Which of 12 films with (111) faces has a surface energy of 1.137 J/m², within 0.070 J/m²? To answer this, PET-OMat-S calculations in UPET were run for one candidate at a time.

Each candidate's mean nearest-neighbour distance, as obtained in earlier calculations, is given in the following table.

```
candidate     crystal structure    film  mean nearest-neighbour distance (Å)
Sn(111)                     fcc  13.9 Å                                 3.29
GaNi3(111)           Cu3Au type   6.2 Å                                 2.49
PdPt3(111)           Cu3Au type  11.4 Å                                 2.78
Cs2SnI6(111)              Fm-3m  13.9 Å                                 3.18
NiSi2(111)             fluorite  18.7 Å                                 2.33
AuPd3(111)           Cu3Au type   9.1 Å                                 2.81
AlCu3(111)           Cu3Au type   4.3 Å                                 2.59
CoPt3(111)           Cu3Au type  11.1 Å                                 2.69
LaB6(111)                 Pm-3m   7.2 Å                                 1.83
AgSn2(111)             fluorite  11.8 Å                                 2.91
AgW3(111)            Cu3Au type   4.6 Å                                 2.64
Ta(111)                     bcc   5.7 Å                                 2.71
```

The search drew on earlier results for films with (111) faces, in which a larger mean nearest-neighbour distance mostly coincided with a lower surface energy. First, PdPt3(111) was calculated. Its surface energy came out as 1.456 J/m². The result lay above the target. The next candidate, AgSn2(111), had a larger mean nearest-neighbour distance (2.91 Å) and gave 0.344 J/m². Linear estimate of the mean nearest-neighbour distance at the target: about 2.82 Å. Nearest remaining candidate: AuPd3(111) (2.81 Å). Result: 1.199 J/m². With this result inside the tolerance, the crystal was identified and no further candidates were examined. The search used three runs.